At what pressure does the mean nearest-neighbour distance of La2YTaO7 (Cmmm) reach 2.1225 Å, within 0.0020 Å? Calculations with PBEsol in VASP answer this. For this search, the available settings are 0, 2.5, 5, 7.5 and 10 GPa. Values in between cannot be calculated.

At 0 GPa, the first run gives 2.1416 Å.

Here the result is too high. It is known that pressure usually brings the atoms closer together. Following this, we try 2.5 GPa. It yields 2.1320 Å.

Next comes a linear estimate. The last two runs point to about 5.0 GPa. At 5 GPa, the closest setting, the result is 2.1231 Å.

Close enough. The target of 2.1225 Å is reached, and the search ends after three runs.

For reference, every run is listed below in sequence.

| pressure (GPa) | mean nearest-neighbour distance (Å) |
|---|---|
| 0 | 2.1416 |
| 2.5 | 2.1320 |
| 5 | 2.1231 |